Search over pressure for a target density of Ti6Nb2Si7Ge (Pmmm)

It is to be determined at which pressure the density of Ti6Nb2Si7Ge (Pmmm) is 5.107 g/cm³, with a tolerance of 0.020 g/cm³. optB88-vdW calculations in SIESTA are used for this. Calculations can be carried out only at the following settings: 0, 2, 4 and 6 GPa.

A first run was made at 0 GPa, giving 4.973 g/cm³.
The value obtained so far is too low. Since pressure raises the density, the next run is made with 4 GPa, which gives 5.142 g/cm³.
Since the target falls between the values at 0 GPa and 4 GPa, a run at 2 GPa, between the two, was made and gave 5.056 g/cm³.
The target of 5.107 g/cm³ lies between the results for 2 GPa and 4 GPa, which are neighbouring settings, but neither result is within the tolerance. The closest result, 5.142 g/cm³, is obtained with 4 GPa. A straight line between the two results reaches the target at about 3.2 GPa.